Using VASP with PBE, we calculate the mean nearest-neighbour distance of one candidate at a time until one of the 16 crystals that contain rhenium comes within 0.02 Å of 2.69 Å. We do know one thing in advance: the mean atomic mass of each candidate, listed below.

| candidate | mean atomic mass (u) |
|---|---|
| MnIn2Ni4Re (P4/mmm) | 88 |
| Re2C (P6_3/mmc) | 128 |
| PdIrRe6 (P-6m2) | 177 |
| TiReSnTe6 (Cm) | 124 |
| LaYRe4Si2C2 (Amm2) | 105 |
| NbReB (Fmmm) | 97 |
| ReMo3Sb2S4 (Pm) | 85 |
| NiReP (Pnma) | 92 |
| YRh2ReSi2 (Cmmm) | 90 |
| ReMoP2 (P-3m1) | 86 |
| PdReAs (P31m) | 123 |
| RhRe (P4/mmm) | 145 |
| YIr2ReSi2 (Cmmm) | 119 |
| TaNbRe2 (P2/m) | 162 |
| YbMnReSb2 (P3m1) | 132 |
| TiReB (Fmmm) | 82 |

Earlier results for crystals that contain rhenium suggest a trend: a higher mean atomic mass usually comes with a larger mean nearest-neighbour distance. The choice of candidates follows this trend. For NiReP, our first candidate, the calculation gives 2.25 Å. Since we are below the target, we move to a higher mean atomic mass. The candidate is TaNbRe2 (162 u), and it gives 2.75 Å. A linear estimate from the last two results points to a mean atomic mass near 154 u. The closest remaining candidate is RhRe (145 u), which gives 2.69 Å. This result agrees with 2.69 Å within the tolerance, and the search ends with this crystal after three runs.